### Selection of crystals that contain potassium by band gap

Among 11 crystals that contain potassium, one with a band gap of 1.554 eV, within 0.100 eV, was sought. Candidates were calculated one after another with revPBE, using GPAW. The crystal structures had been relaxed with PBE before these calculations. For all candidates, the mean atomic mass was known beforehand:

| candidate | mean atomic mass (u) |
|---|---|
| K4AgAuBiSb (Cm) | 99.00 |
| K8Ag2Au2BiSb3 (Cm) | 93.55 |
| Cs3KAg2Sb2 (Pm) | 112.14 |
| K4AgAuBi2 (C2/m) | 109.90 |
| K2SnI6 (P4/mnc) | 106.48 |
| K2NbSbO6 (Fm-3m) | 38.89 |
| K8Ag2Au2Bi3Sb (Cm) | 104.45 |
| K3NaCr2O8 (P-3m1) | 26.59 |
| KYPt2Sb2 (Pmm2) | 126.95 |
| KSrLaWO6 (F-43m) | 54.55 |
| K2TaNbS6 (Fm-3m) | 54.44 |

For crystals that contain potassium, earlier results indicated that the band gap was mostly smaller where the mean atomic mass was higher. This rule guided the search.

The search began with K4AgAuBiSb, which gave 0.991 eV. Too low. The search moved to a lower mean atomic mass and chose K8Ag2Au2BiSb3, at 93.55 u, which gave 1.128 eV. To raise the value, KSrLaWO6 was calculated next, its mean atomic mass being 54.55 u and thus lower. The result was 2.582 eV. After three runs, the search ended without a match. The results so far and the rule that guided the search placed the mean atomic mass of the wanted crystal between 54.55 u and 93.55 u, but none of the untried candidates fell in that range. The closest result was that of K8Ag2Au2BiSb3, at 1.128 eV.